### Si (diamond): the pressure that gives a chosen lattice parameter a

This search looks for the pressure that gives Si (diamond) a lattice parameter a of 5.420 Å, within 0.002 Å. All runs use spline MEAM in LAMMPS 22 Jul 2025. The choice is limited to 0, 0.5, 1 and 1.5 GPa. Runs at other settings are not possible.

The search starts at 0 GPa, which gives 5.431 Å. The value so far is too high. It is known that pressure usually shortens the lattice parameters. So the next setting is 1 GPa. It gives 5.410 Å. The last two points on a straight line give about 0.52 GPa for the target. The run goes to 0.5 GPa, the nearest option, and gives 5.421 Å. This is close enough. The search is complete after three runs.